**Determination of the pressure at which LiNbO3 (R3c) attains a prescribed lattice parameter a**

Calculations with SevenNet-0+D3(BJ), performed in SevenNet, are used to find the pressure that brings the lattice parameter a of LiNbO3 (R3c) to 5.0639 Å within 0.0050 Å. The settings accessible to the calculations are restricted to 0, 1.5, 3 and 6 GPa.

The search is started at 0 GPa, which yields 5.1600 Å. The last value was found to be too high. This points to the side of 3 GPa, because pressure usually shortens the lattice parameters, and a value of 5.1110 Å was obtained with that setting. A straight line through the last two results reaches the target at about 5.9 GPa. The nearest available setting, 6 GPa, gives 5.0669 Å. This result meets the target within the tolerance. The search was accordingly concluded, three runs having been made in all.